## Target maximum zone-centre phonon frequency without LO shift among crystals of space group R3m that contain carbon

The question is which of 11 crystals of space group R3m that contain carbon has a maximum zone-centre phonon frequency without LO shift of 597 cm⁻¹, within 10 cm⁻¹. The maximum zone-centre phonon frequency without LO shift is calculated for one candidate at a time with PET-MAD-S 1.6 in UPET 0.3.1. For reference, mean nearest-neighbour distance is listed below for all candidates, taken from calculations made earlier.

| candidate | mean nearest-neighbour distance (Å) |
|---|---|
| Ge2SnPb5C2 | 2.58 |
| GePb3C4 | 2.11 |
| TiVWC | 2.28 |
| Ge5Pb4C | 2.47 |
| HfNb4C2N3 | 2.21 |
| Zr2Hf2C3N | 2.30 |
| NbAlC | 2.10 |
| Si5Ge2C3 | 1.99 |
| In2TeC | 2.37 |
| HfTi4CN4 | 2.14 |
| TaSi4Ge4C | 2.25 |

Earlier results for crystals of space group R3m that contain carbon show that those with a larger mean nearest-neighbour distance mostly have a lower maximum zone-centre phonon frequency without LO shift. This was used to guide the choice of candidates.

A first calculation for HfTi4CN4 yields 656 cm⁻¹.

Since the value is too high, a larger mean nearest-neighbour distance is looked for. TaSi4Ge4C (2.25 Å) is chosen and gives 734 cm⁻¹.

Against the rule of thumb, TaSi4Ge4C led further from the target, which shows that more than the mean nearest-neighbour distance matters. The search is continued nonetheless. With the result above the target, Ge5Pb4C is calculated next, as its mean nearest-neighbour distance of 2.47 Å is larger. This yields 601 cm⁻¹.

Since the result lies within the tolerance of the target, the search among the crystals is ended here, after three runs.